The question is which of 8 crystals of space group P3m1 has an effective hole mass of 0.27 mₑ, within 0.01 mₑ. The effective hole mass is calculated with LDA in VASP 6.6.1, one candidate at a time. Each candidate has a known minimum direct gap from previous calculations. The table shows these values.

| candidate | minimum direct gap (eV) |
|---|---|
| TiGe3C4 | 1.4 |
| Mg3ZnSe4 | 1.9 |
| Ga4TeSe2S | 0.5 |
| GaIn2AsP2 | 0.4 |
| Mg5CdTe3S3 | 0.7 |
| Si7SnC8 | 2.3 |
| Mg3ZnO4 | 2.2 |
| Mg3ZnS4 | 2.6 |

Earlier results for crystals of space group P3m1 show a trend. Those with a larger minimum direct gap mostly have a larger effective hole mass. This trend guides the choice of candidates.

First, Mg5CdTe3S3 is calculated. It gives 0.33 mₑ.

This is too high. So a crystal with a smaller minimum direct gap is next: Ga4TeSe2S, with 0.5 eV. It gives 0.26 mₑ.

This crystal is the one that was searched for.